# Setting the volume per atom of Mg2FeH6 (Fm-3m) by adjustment of pressure

This memo describes a search for the pressure at which Mg2FeH6 (Fm-3m) has a volume per atom of 6.670 Å³, with a tolerance of 0.060 Å³. The calculations use PBEsol in VASP. Only the following settings can be evaluated: 0, 5, 10 and 20 GPa.

The first run, at 10 GPa, gives 6.408 Å³. With the result too low, the next setting is chosen on the side indicated by physics: pressure lowers the volume per atom. The run at 0 GPa returns 7.066 Å³. Using a linear estimate from the last two runs, the target lies at about 6.0 GPa. The nearest available setting, 5 GPa, gives 6.698 Å³. This satisfies the tolerance, and the search is concluded.

The following table records all runs described above, in chronological order.

| pressure (GPa) | volume per atom (Å³) |
|---|---|
| 10 | 6.408 |
| 0 | 7.066 |
| 5 | 6.698 |